Setting the formation energy of Li3NbS4 (P-43m) by varying the share of S replaced by Te

At what share of S replaced by Te does the formation energy of Li3NbS4 (P-43m) reach −1.0162 eV/atom, to within 0.0300 eV/atom? We answer this with PBEsol calculations in GPAW. Since calculations could be done at 0, 25, 50, 75 and 100 % only, the question must be answered among these values.

The search opens with a run at 50 %, which gives −0.8708 eV/atom. Too high so far. Since one run alone does not show which way to go, a second one follows at 0 %, yielding −1.1302 eV/atom.

Fitting a straight line to the last two runs puts the target at about 22 %. We take 25 %, as close as we can get, and find −1.0028 eV/atom. This is within the tolerance, so the search ends here.